Biaxial strain in the (001) plane and the strain normal to the plane of TaNb3As2P2 (Cm)

Calculations with r2SCAN, performed in VASP 6.6.1, are used to determine the biaxial strain in the (001) plane at which TaNb3As2P2 (Cm) attains a strain normal to the plane of 1.0 %, within 0.2 %. The admissible settings for a run are limited to -2, -1, +1 and +2 %.

Starting at −2 %, the calculation gives 1.8 %.

At this stage the result was too high. It is known that a crystal that is stretched in a plane usually gets thinner across it. Accordingly, the search moved to −1 %, where the calculated value was 0.9 %.

This satisfies the tolerance. In total the search comprised two runs.

Interpolation between the runs places exactly 1.0 % at about −1.11 %.